## Finding the biaxial strain in the (0001) plane at which TiO (P-62m) reaches a target strain normal to the plane

For TiO (P-62m), we searched for the biaxial strain in the (0001) plane yielding a strain normal to the plane of -0.982 % within 0.100 %, with each run calculated at the PBEsol level in the unnamed plane-wave code. Runs can be carried out only at -1.5, -0.75, +0.75 and +1.5 %, with no intermediate settings.

We began at -1.5 %, which yields 1.063 %.
So far the value is too high. It is known that a crystal that is stretched in a plane usually gets thinner across it, and the search therefore continues with +0.75 %, for which we obtain -0.489 %.
A straight line through the last two runs reaches the target at about +1.46 %. The nearest available setting is +1.5 %, which gives -0.942 %.
This agrees with the target of -0.982 % within the tolerance, and the search therefore ends here.